# Adjusting the lattice parameter c of W4SeS7 (P3m1) by varying the pressure

The question is at which pressure the lattice parameter c of W4SeS7 (P3m1) reaches 23.101 Å, within 0.020 Å. Calculations with GFN1-xTB in tblite provide the answer. Calculations are available only at 0, 0.5, 1 and 2 GPa, so the search is confined to these settings.

The search begins at 0 GPa, where the value is 23.217 Å. Because pressure usually shortens the lattice parameters, a result that is too high points to the side of the range where 1 GPa lies, and the run at that setting gave 22.994 Å. A straight line through the last two results reaches the target at about 0.52 GPa. The nearest available setting is 0.5 GPa, which gives 23.100 Å. That result falls within the tolerance, which brought the search to an end.